This search concerns GeSn2Te2Se (P3m1): which shear strain between [1-100] and [0001] gives a mean nearest-neighbour distance of 2.917 Å, within 0.002 Å? Each run is a PBE calculation in VASP. We can only run the calculations at 0, +1.5, +3 and +4.5 %.

We start at 0 % and get 2.947 Å. The value from the first run, made at the extreme setting, is too high. With only one direction left, we take +1.5 % next. The result is 2.931 Å.

Following a straight line through the two latest results, the target should lie near +2.8 %. The run at +3 %, the nearest setting, gives 2.918 Å. That result is close enough to the target of 2.917 Å, and we stop after three runs.

Here is every run from the steps above, listed in the order we made them.

| strain (%) | mean nearest-neighbour distance (Å) |
|---|---|
| 0 | 2.947 |
| 1.5 | 2.931 |
| 3 | 2.918 |